Which of the 8 crystals of space group I-42m that contain selenium reaches a minimum direct gap of 1.762 eV, within 0.060 eV, follows from calculations with LDA in CP2K, run for one candidate at a time.

Earlier calculations give the mean nearest-neighbour distance of each candidate, as the following table lists.

<table>
<tr><th>candidate</th><th>mean nearest-neighbour distance (Å)</th></tr>
<tr><td>Mg2AlAgSe4</td><td>2.453</td></tr>
<tr><td>ZrZnCu2Se4</td><td>2.405</td></tr>
<tr><td>Mg2GaAgSe4</td><td>2.466</td></tr>
<tr><td>GaInTl2Se4</td><td>2.667</td></tr>
<tr><td>Cs2GaInSe4</td><td>2.715</td></tr>
<tr><td>K2GaInSe4</td><td>2.668</td></tr>
<tr><td>MgCd2HgSe4</td><td>2.586</td></tr>
<tr><td>Rb2GaInSe4</td><td>2.689</td></tr>
</table>

Among crystals of space group I-42m that contain selenium, a larger mean nearest-neighbour distance mostly goes with a larger minimum direct gap, according to earlier results. The search uses this to choose candidates.

A calculation for GaInTl2Se4, the first candidate, gives a minimum direct gap of 0.164 eV. That is too low, so the next candidate has a larger mean nearest-neighbour distance: Cs2GaInSe4, with a mean nearest-neighbour distance of 2.715 Å. It gives 1.774 eV. This matches the target of 1.762 eV, and the search ends after two runs.